## Setting the density of states near the Fermi level of WMo3N4 (P-6m2) by adjusting the share of Mo replaced by Ta

For WMo3N4 (P-6m2), I determine with rMS-RPBEl calculations in VASP 6.6.1 the share of Mo replaced by Ta at which the density of states near the Fermi level comes to 0.39 states/eV per atom within 0.01 states/eV per atom. Only the settings 0, 33.3, 66.7 and 100 % could be computed, so the answer has to be chosen from among them.

At 33.3 %, the first calculation yields 0.42 states/eV per atom. Since the result is too high and one run does not indicate the direction, I add a run at 66.7 %, which gives 0.39 states/eV per atom. This is close enough to 0.39 states/eV per atom to meet the tolerance, and I stopped there.